Which of 10 crystals of space group P4/mmm has a maximum zone-centre phonon frequency without LO shift of 265.52 cm⁻¹, within 20.00 cm⁻¹? The maximum zone-centre phonon frequency without LO shift is calculated for one candidate at a time, with PET-OMAD-S in UPET. The volume per atom of every candidate is known from earlier calculations. Here they are.

| candidate | volume per atom (Å³) |
|---|---|
| Al4CuRh | 16.219 |
| Sc6InB2Sb | 19.531 |
| ZnAgPt2 | 14.807 |
| RhIr | 13.767 |
| ZrNbN2 | 11.129 |
| BaTi2PbO6 | 12.302 |
| BaTi2SnS6 | 21.047 |
| Pb4Se3S | 27.779 |
| NbMo3 | 15.813 |
| TiTa3C4 | 10.705 |

We can use a trend here. Earlier results for crystals of space group P4/mmm show that the maximum zone-centre phonon frequency without LO shift is mostly lower where the volume per atom is larger. This points to the next candidate.

For ZrNbN2, the first candidate, the calculation gives 508.79 cm⁻¹.

Too high. We move to a larger volume per atom and pick NbMo3 (15.813 Å³). The result is 261.34 cm⁻¹.

That is close enough to 265.52 cm⁻¹. The search ends after two runs.